The target is a band gap of 2.952 eV, with a tolerance of 0.200 eV, among 9 crystals that contain lanthanum. Each candidate is calculated separately with PW91 in SIESTA 5.4.2. All geometries come from an earlier relaxation with PBEsol.

The following list gives the mean atomic mass of each candidate, known in advance.

```
candidate,mean atomic mass (u)
LaLuZr2O7 (Imma),55.3
LaYO3 (P3m1),55.2
LaYO3 (P2_1/m),55.2
La2Zr2O7 (Fd-3m),52.0
Ba2LaTaO6 (C2/m),69.1
LaLuO3 (P2_1/m),72.4
Ba2La2MnO6 (I4/mmm),63.9
BaLaAl4 (P6/mmm),64.0
La4Mn3CoSi4 (Pmm2),74.3
```

Among crystals that contain lanthanum, a higher mean atomic mass has mostly gone with a smaller band gap in earlier results, so the next candidate is chosen accordingly.

I started with BaLaAl4 and got a band gap of 0.000 eV. Since the value falls short, a candidate with a lower mean atomic mass comes next. That is La2Zr2O7 (52.0 u), which gives 3.952 eV. That is too high, so the next pick has a higher mean atomic mass: LaLuZr2O7, with 55.3 u. It gives 3.036 eV. That matches the target within the tolerance, so the search stops with this crystal.